## Search over strain along [111] under uniaxial stress for a prescribed mean nearest-neighbour distance of CaSe (rock salt)

The aim is to find the strain along [111] under uniaxial stress at which the mean nearest-neighbour distance of CaSe (rock salt) reaches 2.9032 Å, within 0.0008 Å. This is determined by calculations with LDA in CP2K 2026.2. Runs can be carried out at -1.2, 0, +1.2 and +2.4 % only.

A first calculation is carried out at 0 %. It gives 2.9085 Å.

With the value too high, the relation that stretching a crystal usually moves its atoms apart determines the side on which to continue. The run at -1.2 % returns 2.9034 Å.

The result matches the target within the tolerance, and the workflow stops after two runs.